We searched for the biaxial strain in the (001) plane that gave HfSi2SnO8 (Imm2) a minimum direct gap of 3.698 eV, within 0.007 eV. The calculations used r2SCAN in GPAW. We could run the calculations at -0.8, 0, +0.8 and +1.6 % and at no other settings.

First we tried 0 %. That gave 3.783 eV.

The value lay above the target. One run could not tell us which way to move. At −0.8 %, we got 3.829 eV.

A linear estimate put the target at about +1.48 %. The next run used +1.6 %, the nearest setting. Result: 3.698 eV.

The target was 3.698 eV, and this result fell within the tolerance. The search ended.